**A search among crystals of space group P3m1 for a given maximum zone-centre phonon frequency without LO shift**

The search covers 12 crystals of space group P3m1, with a target maximum zone-centre phonon frequency without LO shift of 344 cm⁻¹ and a tolerance of 10 cm⁻¹. The maximum zone-centre phonon frequency without LO shift of one candidate at a time is calculated with SevenNet-l3i5 in SevenNet 0.13.0.

The table lists the bulk modulus of the candidates, as obtained in earlier calculations.

<table>
<tr><th>candidate</th><th>bulk modulus (GPa)</th></tr>
<tr><td>HfTiVN3</td><td>251</td></tr>
<tr><td>MgZnCd2S4</td><td>56</td></tr>
<tr><td>VMoC</td><td>203</td></tr>
<tr><td>TaGeSnC</td><td>95</td></tr>
<tr><td>NiAuSn2</td><td>90</td></tr>
<tr><td>CsRbGeF6</td><td>13</td></tr>
<tr><td>Mg2Cd2SeS3</td><td>50</td></tr>
<tr><td>Ce2LuYO6</td><td>119</td></tr>
<tr><td>Nb2GeC</td><td>115</td></tr>
<tr><td>ScGaInN3</td><td>185</td></tr>
<tr><td>Fe3Co10Pt</td><td>83</td></tr>
<tr><td>LuYBi2O6</td><td>125</td></tr>
</table>

Among crystals of space group P3m1, those with a higher bulk modulus have mostly had a higher maximum zone-centre phonon frequency without LO shift in earlier results, and the search uses this as a guide. Candidate 1 is LuYBi2O6, and the result is 492 cm⁻¹. The result is too high. The next candidate, Mg2Cd2SeS3, has a lower bulk modulus (50 GPa) and gives 344 cm⁻¹. The result agrees with the target of 344 cm⁻¹ within the tolerance. The search ends with this crystal.